Strain along [0001] under uniaxial stress required for a given mean nearest-neighbour distance of ZnBeS2 (P3m1)

Calculations with SevenNet-0, carried out in SevenNet 0.13.0, are used to find the strain along [0001] under uniaxial stress that brings the mean nearest-neighbour distance of ZnBeS2 (P3m1) to 2.1703 Å, within 0.0010 Å. Calculations are available only at the following settings: -2, -1, 0, +1 and +2 %.

The first run, at 0 %, gives 2.1816 Å.

So far the result is too high, and stretching a crystal usually moves its atoms apart. The search therefore moves to -1 %, which gives 2.1757 Å.

On a straight line through the previous two results the target falls at about -1.9 %. Running at -2 %, the nearest setting, gives 2.1701 Å.

The search is complete after three runs, since the result lies within the tolerance.

For reference, the runs appear here in the order in which they were made.

| strain (%) | mean nearest-neighbour distance (Å) |
|---|---|
| 0 | 2.1816 |
| -1 | 2.1757 |
| -2 | 2.1701 |